Which of 10 sheets that contain hafnium has an in-plane Young's modulus of 76.0 N/m, within 0.8 N/m? The in-plane Young's modulus is calculated for one candidate at a time with r2SCAN in the unnamed plane-wave code.

Before choosing, we collect what is already known. Earlier calculations provide the mean nearest-neighbour distance for each candidate:

\begin{tabular}{lr}
\hline
candidate & mean nearest-neighbour distance (Å) \\
\hline
HfTiTe4 & 2.81 \\
HfTeS & 2.66 \\
ZrHf2Se4S2 & 2.60 \\
HfTiS4 & 2.46 \\
ZrHfP2Cl2 & 2.57 \\
Hf3SnS8 & 2.55 \\
HfTeSe & 2.75 \\
ZrHf2SeS5 & 2.56 \\
ZrHf2Se3S3 & 2.59 \\
ZrHf2Se6 & 2.68 \\
\hline
\end{tabular}

To decide which candidate to try, we use what is known about sheets that contain hafnium. Earlier results show that those with a larger mean nearest-neighbour distance mostly have a lower in-plane Young's modulus.

First, ZrHf2Se6 is calculated. The result is an in-plane Young's modulus of 71.4 N/m.

To raise the result, we choose a smaller mean nearest-neighbour distance. The candidate ZrHf2Se4S2 (2.60 Å) gives 74.5 N/m.

Linear estimate from the last two results: mean nearest-neighbour distance about 2.56 Å. The nearest remaining candidate, ZrHf2SeS5 at 2.56 Å, gives 80.5 N/m.

From the last two results, a straight line points to a mean nearest-neighbour distance near 2.59 Å. ZrHf2Se3S3 is nearest among those left, with 2.59 Å, and gives 76.4 N/m.

This result is within the tolerance, so this is the crystal being sought.